Which of 12 crystals that contain tin has an effective electron mass of 0.21 mₑ, within 0.02 mₑ? The effective electron mass is calculated with rev-vdW-DF2 in VASP, one candidate at a time. Earlier calculations give the band gap of all candidates. They are collected in the following table.

<table>
<tr><th>candidate</th><th>band gap (eV)</th></tr>
<tr><td>PtSnS4 (C2/m)</td><td>0.690</td></tr>
<tr><td>CaSnI2F2 (P4mm)</td><td>2.052</td></tr>
<tr><td>Sn2S3O12 (R-3)</td><td>2.755</td></tr>
<tr><td>GeSn3Se4 (Pm)</td><td>0.466</td></tr>
<tr><td>PtSn4S10 (P-3m1)</td><td>0.608</td></tr>
<tr><td>SnPbCl4 (R-3m)</td><td>2.264</td></tr>
<tr><td>Sn2SbS2Br3 (Cmc2_1)</td><td>0.817</td></tr>
<tr><td>Ge6Sn2Se7S (Cm)</td><td>0.589</td></tr>
<tr><td>CdSnCl4 (C2/m)</td><td>2.797</td></tr>
<tr><td>SrSnI2Br2 (R3m)</td><td>1.971</td></tr>
<tr><td>SnPb2I6 (P3m1)</td><td>1.919</td></tr>
<tr><td>SnO (Cmc2_1)</td><td>1.328</td></tr>
</table>

In earlier results for crystals that contain tin, the effective electron mass is mostly larger where the band gap is larger. This was taken as a guide for the search among crystals that contain tin.

1. CaSnI2F2 is calculated first: 0.42 mₑ.
2. The value exceeds the target. A smaller band gap is chosen, that of SnO (1.328 eV), giving 0.30 mₑ.
3. Linear estimate: band gap about 0.785 eV. The closest remaining candidate is Sn2SbS2Br3, at 0.817 eV. Result: 0.34 mₑ.
4. The result for Sn2SbS2Br3 moved away from the target, against the rule of thumb. The band gap is therefore not all that counts. The search is continued. To bring the value down, Ge6Sn2Se7S is calculated (band gap 0.589 eV, smaller): 0.22 mₑ.

This result meets the target of 0.21 mₑ, so the crystal sought has been found, after four runs.